# Searching crystals of space group I-4m2 for a given longitudinal speed of sound

There are 16 crystals of space group I-4m2 to choose from. We look for one with a longitudinal speed of sound of 6.1 km/s, within 0.2 km/s, calculating one candidate at a time with PET-OMat-S in UPET. The table below lists the mean atomic masses of the candidates, which are already known.

```
candidate  mean atomic mass (u)
Ga2BP3                    40.53
CaCoNiSi2                 42.77
BaFeHgAs2                108.72
MnCoB2                    33.87
GaIn2Bi3                 154.38
Cd5Se2S3                  81.62
CaZnNiP2                  45.22
Ga2InBi2P                117.20
Mg2HgTe3                 105.33
NbAl2Co                   51.45
TiNbCoSi2                 51.18
AlGa2Sb3                  88.62
GaIn2As3                  87.35
Zn2CdSe2S                 72.20
ZrFePdSi2                 61.93
LaMnCrGe2                 78.22
```

Among crystals of space group I-4m2, a higher mean atomic mass has in earlier results mostly gone together with a lower longitudinal speed of sound. The search draws on this tendency. The search starts with Ga2BP3. The result is 6.9 km/s. Since the value is too high, the next candidate should have a higher mean atomic mass. For ZrFePdSi2 (61.93 u), the result is 6.2 km/s. With this result the target is met within the tolerance. This crystal is the answer, and the search took two runs.